Picking one of the crystals that contain aluminium by its isotopically pure lattice thermal conductivity at 300 K

We want to find, among 13 crystals that contain aluminium, one whose isotopically pure lattice thermal conductivity at 300 K is 19.88 W/(m K) to within 2.00 W/(m K). Each candidate is calculated in turn with PET-OMat-S+D3(BJ) in UPET.

For each candidate, the Debye temperature is known from earlier work, and the table below summarises it.

| candidate | structure | elastic Debye temperature (K) |
|---|---|---|
| AlAs | zinc blende | 381.65 |
| Al5InAs6 | C222 | 347.84 |
| Al2GaAsP2 | I-4m2 | 434.79 |
| AlGaIn2Sb4 | P-4m2 | 210.00 |
| Al2AsP | P3m1 | 440.54 |
| AlGaIn2P4 | P-4m2 | 350.58 |
| Al3As2P | P3m1 | 418.30 |
| AlInAs2 | P-4m2 | 287.16 |
| AlGa2AsP2 | Cm | 404.94 |
| AlP | zinc blende | 544.45 |
| Al7Sb3As4 | R3m | 323.60 |
| Al2InAsP2 | Imm2 | 374.83 |
| AlGaIn2As4 | P-4m2 | 273.02 |

Earlier results for crystals that contain aluminium show that those with a higher Debye temperature mostly have a higher isotopically pure lattice thermal conductivity at 300 K, and this guides which candidate to try next. Starting with Al3As2P, the isotopically pure lattice thermal conductivity at 300 K is 50.10 W/(m K). Because the result is too high, we choose Al7Sb3As4 next, whose Debye temperature of 323.60 K is lower. Its value is 21.63 W/(m K). With this result the search is complete, as this crystal is the one we set out to find.